### Reaching a target mean nearest-neighbour distance in FeNiO2 (P3m1) by varying the biaxial strain in the (0001) plane

Which biaxial strain in the (0001) plane gives FeNiO2 (P3m1) a mean nearest-neighbour distance of 2.1104 Å, within 0.0008 Å? We find out by calculation with PBE in VASP. Only the settings -3.6, -2.4, -1.2 and 0 % are open to us.

We begin at 0 %. The result is 2.1178 Å.

At this point the value is too high. A known fact helps here: stretching a crystal usually moves its atoms apart. It points the search toward -1.2 %. The value for -1.2 % is 2.1108 Å. The result is close enough to 2.1104 Å. The search is complete after two runs.